Search over biaxial strain in the (001) plane for a target volume per atom in RuOsB4 (Pmm2)

We run MACE with MACE-MPA-0 at several values of the biaxial strain in the (001) plane until the volume per atom of RuOsB4 (Pmm2) lies within 0.030 Å³ of 9.214 Å³. We restrict the calculations to the settings -2, -1, 0, +1 and +2 %, since the setup admits no others.

The first run, at 0 %, gives 8.949 Å³. The current value is too low. Since stretching a crystal usually gives it more volume, the search moves to +2 %, which gives 9.212 Å³. The value falls within the tolerance. We stop the search.